The question is this. At what biaxial strain in the (11-20) plane does the mean nearest-neighbour distance of W4MoAs4C (P3m1) reach 2.475 Å, within 0.002 Å? We answer it with PBE calculations in CP2K 2026.2. Calculations can be run at -2.25, -1.5, -0.75 and 0 %, and at no other setting.

We start at -1.5 %. The result is 2.449 Å. The result so far is too low. Physics gives a guide here: stretching a crystal usually moves its atoms apart. Following it, we choose -0.75 % and obtain 2.462 Å. Fit a straight line to the last two points. It meets the target at about 0.00 %. So the next run is at 0 %, the nearest setting, and gives 2.476 Å. This is within the tolerance, so the search ends.